The task is to find, among 17 crystals of four elements, a crystal whose effective hole mass is 1.398 mₑ to within 0.100 mₑ. Candidates are computed one by one with PBEsol in SIESTA. Before these calculations, the structures were relaxed using r2SCAN, which is not the method used for the values here.

We already have the band gap for each candidate from previous calculations:

```
candidate            band gap (eV)
LaYAl2O6 (P2_1/c)             3.22
Sc2GaIn3N6 (Cm)               1.34
LaLuAl2O6 (P4/mmm)            3.15
La2YSc3O9 (P3m1)              3.00
Cs2Tl2Br3Cl3 (Fmm2)           0.61
Al2GaIn3N6 (Cm)               0.98
Mg2Ge2Sb3P (C2)               0.48
Ti2SnPbO6 (P4mm)              0.86
NaZnBO3 (C2/c)                3.07
HfTiPb2O6 (Amm2)              2.68
SiGePbO6 (P2)                 1.62
Li2TaBiO6 (R3)                1.53
Sc3Al2InN6 (P1)               1.33
YNbSi2O8 (I-4m2)              2.58
AlGaIn4N6 (Cm)                0.70
Mg2GeSnP4 (I-4)               1.54
MgScGaO4 (R3m)                3.21
```

In earlier results for crystals of four elements, candidates with a larger band gap have mostly had a larger effective hole mass, which points the search in a useful direction.

We calculate HfTiPb2O6 first and obtain 0.513 mₑ. To bring the value up, we pick LaYAl2O6, whose band gap of 3.22 eV is larger. This yields 1.536 mₑ. Fitting a straight line to the last two results gives a band gap of about 3.15 eV for the target. The best match left is LaLuAl2O6, with 3.15 eV, and it gives 0.851 mₑ. Too low. The next candidate, MgScGaO4, has a larger band gap (3.21 eV) and gives 1.484 mₑ. This is the crystal we were looking for, and the search ends here.